### The band gap of crystals of space group P-31m and the choice of one crystal to match a target

Using LDA in GPAW, we calculated the band gap of one candidate at a time, looking among 10 crystals of space group P-31m for a value of 3.712 eV within 0.100 eV. The mean nearest-neighbour distance of each candidate was already known from earlier calculations and is listed below.

```
candidate    mean nearest-neighbour distance (Å)
Zr10SiSb6As                                2.785
CaAs2O6                                    1.894
W2Si                                       2.412
Nb2N                                       2.127
CdAs2O6                                    1.886
AsI3                                       2.831
W2Ge                                       2.441
SrAs2O6                                    1.912
PbSb2O6                                    2.041
HgAs2O6                                    1.896
```

The choice was guided by earlier results for crystals of space group P-31m: among them, a larger mean nearest-neighbour distance mostly came with a smaller band gap.

Starting with W2Si, we found a band gap of 0.000 eV. The value lay below the target, so the search moved to a smaller mean nearest-neighbour distance. For CaAs2O6, with 1.894 Å, the calculation gave 3.718 eV. This crystal met the target within the tolerance, and the search ended after two runs.